At which pressure does the lattice parameter a of BeSe (zinc blende) reach 4.966 Å, within 0.020 Å? Calculations with LDA in VASP answer this. Runs are available only at 0, 5, 10 and 20 GPa.

First result: 5.093 Å, at 0 GPa. 10 GPa is run next, because the value is too high and pressure usually shortens the lattice parameters. It gives 4.928 Å. The target lies between the results at 0 GPa and 10 GPa, so the next run is at 5 GPa. It gives 5.003 Å. Between the neighbouring settings 5 GPa and 10 GPa the result passes 4.966 Å, but neither lies within tolerance. The best available is 5 GPa, giving 5.003 Å. A linear estimate places the target at about 7.5 GPa.